The question is which of 8 crystals of two elements has a minimum optical phonon frequency of 272.03 cm⁻¹ within 7.00 cm⁻¹. To answer it, we calculate the minimum optical phonon frequency with PBEsol in the unnamed plane-wave code, taking the candidates one by one.

Earlier calculations provide the volume per atom for each of the candidates, and we collect these values in the table that follows.

```
candidate,structure,volume per atom (Å³)
AgW2,CdI2 type,15.91
Ag2O,Pn-3m,17.38
CeO2,fluorite,13.11
Y2C,R-3m,22.31
Si7Ge,Pmm2,20.34
Mg2Ge,antifluorite,21.48
Pt2Bi3,P6_3/mmc,24.47
ZnTe,R3m,27.90
```

Earlier results for crystals of two elements show that those with a larger volume per atom mostly have a lower minimum optical phonon frequency, and this guides our choice among the candidates. Beginning with Ag2O, we find a minimum optical phonon frequency of 42.69 cm⁻¹. To raise the result, a candidate with a smaller volume per atom is selected: CeO2 (13.11 Å³), giving 276.51 cm⁻¹. With this result inside the tolerance, we have found the crystal we were looking for.